### Matching a required minimum direct gap within a set of crystals that contain antimony

The question considered is which of 12 crystals that contain antimony reaches a minimum direct gap of 0.7 eV, with a tolerance of 0.1 eV. The minimum direct gap is computed candidate by candidate, with HSE06 in VASP. Prior to these calculations, all structures had been relaxed using r2SCAN. The mean atomic mass of each candidate is already known and is listed below.

```
candidate,structure,mean atomic mass (u)
AlGaIn2Sb2As2,Cm,90.0
CoSb3,Im-3,106.1
AlGa3Sb4,P-43m,90.4
TaNb2SbO10,Pm,46.3
AlGa4Sb5,I-4m2,91.5
In5Sb3P2,Imm2,100.1
AlB2SbP2,P3m1,38.7
K3SbS4,I-43m,45.9
Al2In4Sb3As3,C2,91.9
Sr2AuSb,Heusler,123.5
Ga3In2SbAs4,R3m,86.0
BaMg2Sb2,P-3m1,85.9
```

In earlier results for crystals that contain antimony, the minimum direct gap was mostly smaller when the mean atomic mass was higher. This tendency is used to select among the candidates.

1. Calculated first, K3SbS4 has a minimum direct gap of 3.5 eV.
2. To bring the result down, a crystal with a higher mean atomic mass is chosen, namely CoSb3 at 106.1 u, and it yields 0.7 eV.

With this result the target of 0.7 eV is met within the tolerance, and this crystal is therefore the answer.